Target Young's modulus of Si3Sn (P3m1): scan over share of Sn replaced by Ge

This search looked for the share of Sn replaced by Ge at which Si3Sn (P3m1) had a Young's modulus of 137 GPa, within 2 GPa. All runs used r2SCAN in the unnamed plane-wave code. Runs could be carried out only at 0, 33.3, 66.7 and 100 %.

Starting at 100 %, the calculation returned 159 GPa.

The opening run sat at one end of the range of settings, and its result was too high. That left settings on one side only, and the run at 33.3 % that followed gave 138 GPa.

This was close enough to the target, and we stopped the search at that point.